The aim is to find, among 13 crystals of three elements, one with a Debye temperature of 675 K, within 10 K. Candidates are calculated one at a time with PBE in VASP.

Each candidate's mean nearest-neighbour distance, known from earlier calculations, is given in the following table.

```
candidate          mean nearest-neighbour distance (Å)
Li2SnF6 (P-31m)                                 2.0207
TiMnCo2 (Heusler)                               2.5282
Ta2Nb3N5 (C2)                                   2.2303
Ga2InN3 (Immm)                                  2.1395
Ga3InN4 (P-43m)                                 2.0078
Al4InP5 (R3m)                                   2.3948
ScInO3 (P6_3/mmc)                               2.1060
GdLuO3 (P3m1)                                   2.2629
Al2AsP (R3m)                                    2.4096
Zn3Se2S (I-4m2)                                 2.4281
ScInO3 (R3c)                                    2.0949
MgHgS2 (P3m1)                                   2.5051
Cs2MoCl6 (Fm-3m)                                2.6996
```

Among crystals of three elements, a larger mean nearest-neighbour distance has mostly gone with a lower Debye temperature in earlier results. The search uses this as a guide.

Starting with TiMnCo2, the Debye temperature comes out as 473 K. Too low. Next comes Ta2Nb3N5, whose mean nearest-neighbour distance is smaller at 2.2303 Å, and it gives 677 K. This matches the target of 675 K within the tolerance, and after two runs the crystal sought has been found.